The search covers 10 crystals of the CsCl type. The goal is a maximum zone-centre phonon frequency without LO shift of 185.2 cm⁻¹, within 7.0 cm⁻¹. One by one, candidates get a MACE-MPA-0 calculation in MACE. The table below gives the mean atomic mass of each candidate, which is known in advance.

<table>
<tr><th>candidate</th><th>mean atomic mass (u)</th></tr>
<tr><td>LiAg</td><td>57</td></tr>
<tr><td>CoSi</td><td>44</td></tr>
<tr><td>HfPt</td><td>187</td></tr>
<tr><td>MnSi</td><td>42</td></tr>
<tr><td>MnRh</td><td>79</td></tr>
<tr><td>MgAg</td><td>66</td></tr>
<tr><td>TiMo</td><td>72</td></tr>
<tr><td>YZn</td><td>77</td></tr>
<tr><td>MnCd</td><td>84</td></tr>
<tr><td>FeNi</td><td>57</td></tr>
</table>

Earlier results for crystals of the CsCl type show a pattern. Those with a higher mean atomic mass mostly have a lower maximum zone-centre phonon frequency without LO shift. This guides the choice of the next candidate.

The first candidate is YZn. Its maximum zone-centre phonon frequency without LO shift comes out at 131.3 cm⁻¹.

The result is below the target. We turn to a crystal with a lower mean atomic mass: CoSi, at 44 u. Its result is 296.5 cm⁻¹.

A linear estimate points to a mean atomic mass near 66 u. The nearest remaining candidate is MgAg, with 66 u. Its result is 185.5 cm⁻¹.

That is close enough to 185.2 cm⁻¹. The search among the crystals ends here.